## Targeting a given surface energy within films with (010) faces that contain molybdenum

The search covers 9 films with (010) faces that contain molybdenum, with the aim of finding a surface energy of 3.0 J/m² (tolerance 0.1 J/m²). Candidates were calculated one after another with PET-OMAD-S in UPET.

The mean nearest-neighbour distance of each candidate, taken from earlier calculations, is listed below.

| candidate | crystal structure | film | mean nearest-neighbour distance (Å) |
|---|---|---|---|
| NbWMo(010) | Fmm2 | 6.7 Å | 2.69 |
| WMoO4(010) | Cmmm | 3.5 Å | 1.95 |
| Mo2Si3Ge(010) | Amm2 | 4.6 Å | 2.51 |
| TiTaMo2(010) | Imm2 | 8.9 Å | 2.62 |
| Ta2WMo2(010) | Fmmm | 6.9 Å | 2.71 |
| MoGe2(010) | Pnma | 7.0 Å | 2.54 |
| Ta3WMo2(010) | Amm2 | 4.8 Å | 2.56 |
| TaWMo(010) | Amm2 | 6.8 Å | 2.70 |
| W2MoSi5Ge(010) | Cm | 6.8 Å | 2.55 |

Among films with (010) faces that contain molybdenum, a larger mean nearest-neighbour distance has mostly gone with a higher surface energy in earlier results, and the selection was made accordingly.

For W2MoSi5Ge(010), the first candidate, the calculated surface energy is 2.1 J/m².

Since the value falls short of the target, Ta2WMo2(010) was taken next because of its larger mean nearest-neighbour distance of 2.71 Å. The result is 2.9 J/m².

The result matches the target of 3.0 J/m² within the tolerance, so this is the crystal sought.